**Finding the biaxial strain in the (0001) plane that gives GaSe (R3m) a chosen in-plane stress**

The goal is an in-plane stress of −1.398 GPa for GaSe (R3m), with a tolerance of 0.300 GPa. We vary the biaxial strain in the (0001) plane and calculate each case with r2SCAN+D3(BJ) in GPAW 26.7.0. The choice is restricted. Runs are possible at -2, -1, +1 and +2 %, and not at values in between.

A first calculation at −2 % gives −2.747 GPa.

Here the result is too low. Since more stretching needs more tensile stress, we can tell where to look rather than guess. The next run uses −1 %, and it yields −1.319 GPa. We are now within the tolerance, and the search is complete.